Among 10 sheets that contain vanadium, the one with a maximum atomic spin moment of 0.229 μB, within 0.040 μB, is sought. Candidates are calculated one after another with LDA, using VASP.

The table below lists the density of states near the Fermi level of each candidate as obtained in earlier calculations.

```
candidate,DOS within 0.2 eV of the Fermi level (states/eV per atom)
TaVSnS6,0.51
VSe2,0.75
V2SeS3,0.95
ZrVP2Cl2,0.74
VMoTe3Se,0.84
TaVPdS6,0.69
TaVPtS6,0.58
HfVSeS3,0.60
VPtSn2S8,0.30
NbVSe4,0.95
```

The choice was guided by a trend found in earlier results for sheets that contain vanadium: where the density of states near the Fermi level is higher, the maximum atomic spin moment is mostly smaller.

VPtSn2S8 is calculated first and gives 0.847 μB. The result lies above the target, so TaVPtS6, whose density of states near the Fermi level is higher at 0.58 states/eV per atom, is calculated next. It yields 1.394 μB. Contrary to the rule of thumb, TaVPtS6 gives a value further from the target. The density of states near the Fermi level is therefore not the sole factor, and the search goes on. Since the result is too high, V2SeS3 is chosen next for its higher density of states near the Fermi level of 0.95 states/eV per atom. Its calculated value is 0.136 μB. This result is too low, so a crystal with a lower density of states near the Fermi level is taken next: VSe2, with 0.75 states/eV per atom. It gives 0.225 μB. As the result lies within the tolerance, the search ended with this crystal.